# Searching crystals that contain cadmium for a target elastic constant C12

The aim is an elastic constant C12 of 49 GPa (within 3 GPa) among 11 crystals that contain cadmium. MACE-MPA-0 calculations in MACE treat one candidate at a time.

The table below lists the formation energy of each candidate, known from earlier calculations.

| candidate | formation energy (eV/atom) |
|---|---|
| MnCd2Cu (P4/mmm) | 0.155 |
| Cd4As2Se (P-6m2) | -0.183 |
| ZnCd3S4 (P-43m) | -0.679 |
| Ti2ZnCdO6 (R3) | -2.471 |
| MgZn2CdO4 (R3m) | -1.724 |
| Cd3SeS2 (P-3m1) | -0.495 |
| Cd3PbTe4 (Pm-3m) | -0.318 |
| Zn2Cd2Ge3SnO12 (R3) | -1.617 |
| Cd2AsCl (R-3m) | -0.397 |
| Zn5Cd2O7 (R3m) | -1.411 |
| BeCd5Se3S3 (P3m1) | -0.623 |

The choice of candidates relies on a trend from earlier results for crystals that contain cadmium: a higher formation energy mostly goes with a lower elastic constant C12.

Starting with Cd4As2Se yields 40 GPa.

Next is Cd2AsCl, whose formation energy of -0.397 eV/atom is lower. Its result is 40 GPa.

A lower formation energy is needed, and ZnCd3S4 (-0.679 eV/atom) is calculated next, returning 48 GPa.

This identifies the crystal sought, which concludes the search.